Tuning the uniaxial stress of CsCu2Br3 (Cmcm) through the strain along [010] under uniaxial stress

The goal is to find the strain along [010] under uniaxial stress at which the uniaxial stress of CsCu2Br3 (Cmcm) comes to −0.10 GPa, give or take 0.01 GPa. The tool for this is PBEsol, run in GPAW. Runs were possible at a fixed set of values, namely -1, -0.5, +0.5 and +1 %.

At +1 %, the first calculation yields 0.09 GPa. A known effect guides the next step: more stretching needs more tensile stress. The value so far is too high. So the search moves to −0.5 %. That run gives −0.05 GPa. Following a straight line through the last two points leads to about −1.04 %. The nearest setting on offer is −1 %, and it yields −0.10 GPa. The value falls within the tolerance. With three runs, the search is complete.

The table that follows sums up the runs, from first to last.

```
strain (%),uniaxial stress (GPa)
1,0.09
-0.5,-0.05
-1,-0.10
```